Finding the pressure that gives TaNbO5 (C2/m) a chosen volume per atom

Our goal: tune the pressure until the volume per atom of TaNbO5 (C2/m) comes to 14.018 Å³, to within 0.020 Å³. Each run is a PET-OMat-S calculation done in UPET 0.3.1. The list of possible settings is short: 0, 2, 4 and 6 GPa. Nothing outside that list can be run.

A first run at 0 GPa gives 14.297 Å³. Here the physics tells us where to go: pressure lowers the volume per atom. Our value is too high, so we step to 2 GPa and get 14.158 Å³. A straight line through the last two runs reaches the target at about 4.0 GPa. The nearest setting we can use is 4 GPa, and it gives 14.025 Å³. That falls within the tolerance, so we are done.